Finding the pressure that gives Ba2PbO4 (I4/mmm) the change in volume per atom we want

Our task is to find the pressure at which Ba2PbO4 (I4/mmm) has a change in volume per atom of -12.3 %, within 0.5 %. We shall do this by running PBE calculations in VASP. Runs are possible at 5, 10, 15 and 20 GPa, and at no other settings in between or beyond these.

A first run at 10 GPa returns -9.0 %. Too high, then. One run alone does not show the direction, so we also run at 20 GPa, which gives -14.8 %.

A linear estimate from the last two runs points to about 15.7 GPa. The nearest setting we can use is 15 GPa, and it gives -12.2 %. This is within the tolerance, so the search ends here.